**A screen of crystals of space group P4/mmm for a target mean nearest-neighbour distance**

Candidates are calculated one after another until one has a mean nearest-neighbour distance of 2.10 Å, within 0.02 Å. The pool holds 12 crystals of space group P4/mmm. The method is SevenNet-l3i5 in SevenNet 0.13.0. The mean atomic mass of each candidate is already known. The table lists it.

| candidate | mean atomic mass (u) |
|---|---|
| Co2Cu | 60.5 |
| BaAl2SnO6 | 40.6 |
| CsRbBr2 | 94.5 |
| TiCrN2 | 32.0 |
| YCd4PO4 | 63.4 |
| NbAlPb2O6 | 63.0 |
| FeSi2 | 37.3 |
| BaHf2PbO6 | 79.8 |
| Zr3SnPb2O9 | 63.4 |
| CuRu3 | 91.7 |
| BaSrIr2O6 | 70.5 |
| RbFeBr4 | 76.8 |

The choice of candidate follows a rule for crystals of space group P4/mmm. In earlier results, a higher mean atomic mass mostly came with a larger mean nearest-neighbour distance. The first candidate is CsRbBr2. Its mean nearest-neighbour distance comes out as 3.70 Å. This is above the target. The next candidate should have a lower mean atomic mass. The choice is TiCrN2 (32.0 u), which gives 2.09 Å. This is the crystal sought. The search stops after two runs.